Among 10 crystals of space group P3m1 that contain sulfur, we look for an effective electron mass of 0.49 mₑ within 0.01 mₑ. Candidates are run one after another, with GLLB-SC in GPAW. The relaxed structures come from rev-vdW-DF2. For each candidate, the band gap is known from earlier calculations:

| candidate | band gap (eV) |
|---|---|
| WMoSe3S | 1.16 |
| ScGe2SbS5 | 1.24 |
| PtSn2SeS5 | 1.13 |
| Mo2Te3S | 0.42 |
| Sn2SeS3 | 1.35 |
| ZrHfSn2Se4S4 | 1.25 |
| Zr3Hf2Se3S7 | 1.15 |
| HfSn2SeS5 | 1.43 |
| ZrSn2SeS5 | 1.42 |
| TiSn2SeS5 | 0.65 |

Earlier results show a trend for crystals of space group P3m1 that contain sulfur. A larger band gap usually comes with a smaller effective electron mass. We choose candidates with this in mind.

The search begins with Sn2SeS3. The result is 0.38 mₑ. The value is below the target. We move to a smaller band gap and try WMoSe3S (1.16 eV), which gives 0.73 mₑ. From the last two results, a straight line gives about 1.29 eV for the band gap. We take ZrHfSn2Se4S4 (1.25 eV) and get 0.49 mₑ. That matches 0.49 mₑ. The search ends after three runs.